Tuning the volume per atom of Zn3CdSeS3 (R3m): a search over strain along [0001] under uniaxial stress

The aim is to find the strain along [0001] under uniaxial stress at which the volume per atom of Zn3CdSeS3 (R3m) reaches 21.798 Å³, to within 0.007 Å³. This is determined from calculations with Stillinger-Weber in LAMMPS 22 Jul 2025. The settings open to calculation are limited to -1.5, -1, -0.5 and 0 %.

The search begins at 0 %, which gives 21.849 Å³.

At this stage the result is too high. It is known that stretching a crystal usually gives it more volume, so the search moved to -0.5 %, which gave 21.801 Å³. As this is within the tolerance around the target, the search ends.